## Finding the strain along [0001] under uniaxial stress that gives Al3AsP2 (P3m1) a chosen transverse strain

Using GFN1-xTB in tblite, we look for the strain along [0001] under uniaxial stress at which the transverse strain of Al3AsP2 (P3m1) equals -0.11 % to within 0.02 %. Only the settings -1, -0.5, +0.5 and +1 % can be computed, and the search is restricted to these values.

A first run at -1 % yields 0.23 %. The result so far is too high, and a crystal that is stretched in one direction usually shrinks across it. On that basis the search continues with -0.5 %, which returns 0.11 %. Drawing a straight line through the last two results, we expect the target at about +0.42 %. The nearest setting we can use is +0.5 %, and it gives -0.11 %. The search stops at +0.5 %, where the result of -0.11 % meets the target. It took three runs in all.

For reference, every run is collected in the following table in the order it was carried out.

```
strain (%)  transverse strain (%)
-1                           0.23
-0.5                         0.11
0.5                         -0.11
```